Target: a minimum direct gap of 2.42 eV, within 0.08 eV. Candidates: 14 crystals that contain selenium. Each is calculated with PBEsol in FLEUR MaX-R8.1, one at a time. The mean atomic mass of each candidate is already known. It is listed below.

| candidate | mean atomic mass (u) |
|---|---|
| InTlSe2 (I4/mcm) | 119.3 |
| Na2ZnSe2 (Ibam) | 53.9 |
| Zn4SeS3 (Pm) | 54.6 |
| Lu2SeO2 (P-3m1) | 92.2 |
| CsKZnSe2 (P-4m2) | 79.1 |
| MgPbSeS (P-6m2) | 85.6 |
| Al2Se3 (R-3c) | 58.2 |
| Na2Se (Pn-3m) | 41.7 |
| NaLiSe (P4/nmm) | 36.3 |
| Zn3SeS2 (I-4m2) | 56.5 |
| BaCu2Se2 (I4/mmm) | 84.5 |
| ZrHfSe2O2 (Pmm2) | 76.6 |
| BeCdTeSe (Pmm2) | 82.0 |
| Na3CaLuSe4 (P-43m) | 66.7 |

For crystals that contain selenium, a higher mean atomic mass mostly goes with a smaller minimum direct gap. The choice of candidate follows this.

First candidate: MgPbSeS. Result: 0.88 eV.

The result falls short of the target. We move to NaLiSe, with a lower mean atomic mass of 36.3 u, and get 2.40 eV.

NaLiSe satisfies the target with 2.40 eV. The search ends after two runs.